Which of these 13 crystals that contain oxygen reaches a band gap of 4.296 eV within 0.200 eV? Running them in turn with MS0 in VASP. Crystal structures: relaxed with r2SCAN first. The values here were calculated on those.

Mean atomic mass is already known for every candidate. Listed below.

| candidate | structure | mean atomic mass (u) |
|---|---|---|
| CaNi4O8 | R-3m | 31 |
| CaPd4O8 | R-3m | 46 |
| NaAlO2 | P4_12_12 | 20 |
| La2CuO4 | I4/mmm | 58 |
| NiWO4 | P2/c | 51 |
| Sr2AlO4 | I4/mmm | 38 |
| MgZnO2 | Pmc2_1 | 30 |
| BaSrCa2Sb2O | I4mm | 81 |
| CaPt4O8 | R-3m | 73 |
| CrIn2TeO8 | Cmmm | 45 |
| LiAlO2 | P4_12_12 | 16 |
| CdO | rock salt | 64 |
| CaO | rock salt | 28 |

Among crystals that contain oxygen, earlier results link a higher mean atomic mass to a smaller band gap in most cases. The choice follows this. MgZnO2 first. Result: 2.508 eV. Under target, so lower mean atomic mass next. Candidate NaAlO2, mean atomic mass 20 u. Result: 4.391 eV. That matches the target of 4.296 eV. This is the crystal we looked for.